# Finding the strain along [010] under uniaxial stress that gives GeSnO4 (Cmmm) a chosen minimum direct gap

Task: find the strain along [010] under uniaxial stress at which GeSnO4 (Cmmm) has a minimum direct gap of 2.786 eV, give or take 0.010 eV. Each run uses G0W0@PBE in VASP. Before these calculations, each crystal structure had been relaxed with PBEsol. Only a fixed set of settings is allowed: -1.2, 0, +1.2 and +2.4 %.

Run one, at 0 %, returns 2.698 eV. The value is below the target. To find out which way to move, we add a run at -1.2 %. This gives 2.781 eV. The target is met, so the search finishes.